I looked for the biaxial strain in the (001) plane at which ZnS (zinc blende) has a phonon-limited electron mobility at 300 K of 484.69 cm²/(V s), allowing 1.00 cm²/(V s) either way, using PBEsol in Quantum ESPRESSO. For the mobility, the bands were fitted to HSE06 in VASP, and the electron–phonon couplings come from a GGA in Quantum ESPRESSO. As it stands, we can compute results at -3, -2, -1 and 0 % and at no other settings.

The starting point was -1 %, where the result was 465.66 cm²/(V s). This value is too low. As one run does not show which way to go, I tried 0 % next, which gave 463.33 cm²/(V s). The last step went the wrong way, so the next run was on the other side, at -2 %. It gave 473.69 cm²/(V s). The last step went the right way but not far enough, so I went further, to -3 %. It gave 484.52 cm²/(V s). With this result the target is met within the tolerance, after four runs.